# Finding the biaxial strain in its plane that gives Mg4I5Br3 (single layer) a chosen electron affinity

This example asks at which biaxial strain in its plane the electron affinity of Mg4I5Br3 (single layer) equals 2.910 eV, to within 0.020 eV. We answer it by calculations in GPAW with PBE. Calculations are available only at the following settings: 0, +1.5, +3 and +4.5 %.

We start at 0 % and obtain 2.777 eV. Since the first run already sat at one end of the range of settings and its value was too low, the remaining candidates all lie on one side of it. Of these, +3 % comes next, and it gives 2.969 eV. If we draw a straight line through the last two results, it meets the target near +2.1 %. We run at +1.5 %, the closest setting available, and obtain 2.869 eV. The search ends without a matching setting. Between +1.5 % and +3 %, which lie next to each other, the result passes through 2.910 eV, but neither of them comes within the tolerance. Of the two, +1.5 % is closer, with 2.869 eV. Interpolating linearly, the target would be reached at about +2.1 %.